Using the unnamed code with PBEsol, several runs were made to find the pressure at which GaInO3 (C2/m) has a minimum direct gap of 1.817 eV, allowing a difference of 0.020 eV. Calculations can only be carried out at the following settings: 0, 4, 8 and 16 GPa.

The value at 8 GPa, the first setting tried, is 1.635 eV. So far the value is too low, and one run cannot tell which way to go. The second run, at 0 GPa, gives 1.419 eV. The last two results suggest, using a straight line, that the target lies at about 14.7 GPa. The run at 16 GPa, the nearest available setting, gives 1.823 eV. This result is close enough to the target of 1.817 eV, and the search stops after three runs.